Which of 13 crystals that contain gallium has an elastic constant C44 of 55 GPa, within 3 GPa? We calculated the elastic constant C44 with PET-OMat-S in UPET 0.3.1, one candidate at a time.

The volume per atom of each candidate, known from earlier calculations, is listed in the following table.

| candidate | volume per atom (Å³) |
|---|---|
| Ga2FeF9 (P-3m1) | 14.3 |
| GaCo3SnS2 (R-3m) | 14.9 |
| GaAs (wurtzite) | 23.8 |
| Ga5PtW2 (P4/mmm) | 15.8 |
| AlGa7Sb8 (P-4m2) | 30.0 |
| Sc4GaN5 (I4/m) | 11.3 |
| LaAlGa (P-6m2) | 24.7 |
| GaInSb2 (R3m) | 33.3 |
| Ga6BSb4As3 (R3m) | 25.6 |
| Ga2In2BiAs3 (P3m1) | 29.0 |
| Ga4InN5 (R3m) | 12.6 |
| Nd2GaAu2Bi (P-6m2) | 25.1 |
| AlGa3Sb2As2 (P3m1) | 27.0 |

For crystals that contain gallium, earlier results indicate that the elastic constant C44 is mostly lower where the volume per atom is larger. The search made use of this relation.

The first candidate, Ga2In2BiAs3, gives an elastic constant C44 of 17 GPa.

To raise the result, we selected a crystal with a smaller volume per atom: GaAs, at 23.8 Å³. Its calculation yields 32 GPa.

Fitting a straight line to the last two points, the target corresponds to a volume per atom near 15.8 Å³. Ga5PtW2, at 15.8 Å³, is the nearest candidate left and yields 36 GPa.

Since the result is too low, Sc4GaN5, whose volume per atom is smaller at 11.3 Å³, was calculated next, giving 148 GPa.

A straight line through the two most recent results meets the target at a volume per atom near 15.0 Å³. The nearest remaining candidate, GaCo3SnS2 with 14.9 Å³, gives 55 GPa.

The result lies within the tolerance, and this crystal is therefore the one sought.